### Search over pressure for a target mean nearest-neighbour distance of Li2HfF6 (P-31m)

Wanted is the pressure at which the mean nearest-neighbour distance of Li2HfF6 (P-31m) comes to 1.930 Å, give or take 0.004 Å. The answer comes from calculations with HSE06 in VASP. Results can be obtained at 0, 3, 6 and 9 GPa only.

The first run, at 3 GPa, gives 1.985 Å.

So far the value is too high. It is known that pressure usually brings the atoms closer together. This points to 9 GPa as the next setting. The result is 1.931 Å.

With 1.931 Å at 9 GPa, the target of 1.930 Å is met.